# Zr2AlRh4Sb (R-3m): finding the biaxial strain in the (0001) plane that gives a chosen density of states near the Fermi level

This section determines the biaxial strain in the (0001) plane at which Zr2AlRh4Sb (R-3m) attains a density of states near the Fermi level of 0.351 states/eV per atom, with a tolerance of 0.006 states/eV per atom. All runs use r2SCAN in VASP. Calculations can be run only at the settings -2, -1, 0, +1 and +2 %.

Starting at 0 %, we obtain 0.382 states/eV per atom. The value exceeds the target. To learn the direction, we try −2 %, which gives 0.335 states/eV per atom. The last two runs define a straight line. It meets the target at roughly −1.3 %, so the next run is at −1 %. The value is 0.355 states/eV per atom. This meets the target of 0.351 states/eV per atom within the tolerance. The search stops after three runs.

The runs discussed so far are summarised in the table below, in the sequence in which they were performed.

```
strain (%)  DOS within 0.2 eV of the Fermi level (states/eV per atom)
0                                                               0.382
−2                                                              0.335
−1                                                              0.355
```